# Adjustment of strain along [0001] under uniaxial stress to set the density of PdTe (NiAs type)

The density of PdTe (NiAs type) was to be brought to 8.920 g/cm³, within 0.008 g/cm³, by choice of the strain along [0001] under uniaxial stress. The runs used PET-OMat-S in UPET. Only the settings -3.6, -2.4, -1.2 and 0 % were available for the runs.

A first run at 0 % gave 8.816 g/cm³.
The next setting, −1.2 %, was chosen on the side indicated by the fact that stretching a crystal usually lowers its density, as the value so far was too low. It gave 8.855 g/cm³.
From the last two runs, a linear estimate pointed to about −3.2 %. At −3.6 %, the nearest setting available, the result was 8.938 g/cm³.
The results at −3.6 % and −1.2 % bracketed the target. A run at −2.4 %, between them, gave 8.897 g/cm³.
The search stopped here with no setting inside the tolerance. The target, 8.920 g/cm³, lay between the results of the adjacent settings −3.6 % and −2.4 %, and neither was within the tolerance. Of the two, −3.6 % was closer, with 8.938 g/cm³. A straight line between the results met the target at about −3.1 %.